Using HSE06 in the unnamed code, we work through 14 crystals of space group P-3m1, one at a time, in search of a maximum zone-centre phonon frequency without LO shift of 206.94 cm⁻¹ within 20.00 cm⁻¹. The table below collects the bulk modulus of every candidate from earlier calculations.

| candidate | bulk modulus (GPa) |
|---|---|
| ZrNbC2 | 282 |
| Y2S3 | 72 |
| Y3Mg2In | 51 |
| Y3Mg2Al | 52 |
| Ti2VC3 | 300 |
| ZrTiC2 | 251 |
| Zr3C2 | 151 |
| TiAlWC | 181 |
| Y2Se3 | 59 |
| Y3Mg2Sn | 52 |
| Al3Co2 | 156 |
| Zr2VC3 | 264 |
| Ta4W5 | 266 |
| Nb4W5 | 259 |

Among crystals of space group P-3m1, a higher bulk modulus mostly goes with a higher maximum zone-centre phonon frequency without LO shift, according to earlier results. The search uses this to pick the next candidate.

The first candidate is ZrNbC2, and its maximum zone-centre phonon frequency without LO shift comes out as 709.95 cm⁻¹. The result is too high. A lower bulk modulus points to Y2Se3, with 59 GPa, and the calculation gives 205.96 cm⁻¹. The value lies within the tolerance, so this is the crystal in question and no further candidates need checking.